For MnFeGe2 (P6/mmm), the task is to tune the biaxial strain in the (0001) plane until the maximum atomic spin moment is 1.692 μB to within 0.005 μB. The calculations were done with PBE in VASP. The structures themselves come from an earlier relaxation with LDA, not with the method used here. Keep in mind that runs are only possible at -0.5, 0, +0.5 and +1 %, so the answer has to be one of those settings.

The first run, at +1 %, gives 1.722 μB. That first value was too high, and because it came from the setting at the edge of the range, there's just one direction left to try. +0.5 % came next and gave 1.691 μB. +0.5 % does it, with 1.691 μB. The target of 1.692 μB was reached in two runs. Between the calculated settings, interpolation puts exactly 1.692 μB at around +0.516 %.